Which of 13 crystals that contain tin reaches a maximum zone-centre phonon frequency without LO shift of 149 cm⁻¹, within 20 cm⁻¹? To answer this, the maximum zone-centre phonon frequency without LO shift is computed with PET-OMat-S in UPET 0.3.1 for one candidate at a time. As a starting point, the workflow draws on earlier calculations of the mean nearest-neighbour distance, listed here for every candidate.

| candidate | structure | mean nearest-neighbour distance (Å) |
|---|---|---|
| NiCu2Sn | F-43m | 2.6195 |
| Cu2SiSnP4 | I-4 | 2.3116 |
| ScGeSnSb3Te8 | Pm | 2.9209 |
| Ti4ZnSnC2 | P-6m2 | 2.3247 |
| ThSn | CsCl type | 3.3593 |
| NiAg5Sn2 | Pm | 2.8296 |
| Ge2Sn3Pb | Imm2 | 2.7462 |
| HfSn2N4 | Pm | 2.0536 |
| MgSnO2 | P3m1 | 2.0853 |
| Cu3Ag3Sn2 | R3m | 2.7449 |
| ZrSnO4 | Pc | 2.0535 |
| TiMn5Sn2 | Amm2 | 2.5313 |
| SiGeSn2 | P-4m2 | 2.6519 |

Among crystals that contain tin, earlier results show that those with a larger mean nearest-neighbour distance mostly have a lower maximum zone-centre phonon frequency without LO shift. This guides the choice of the next candidate.

1. Beginning with Ge2Sn3Pb, the workflow obtains a maximum zone-centre phonon frequency without LO shift of 209 cm⁻¹.
2. With the last result too high, NiAg5Sn2 is chosen next for its larger mean nearest-neighbour distance of 2.8296 Å. Its calculation gives 158 cm⁻¹.

This crystal is therefore the one the search was looking for, and the search ends after two runs.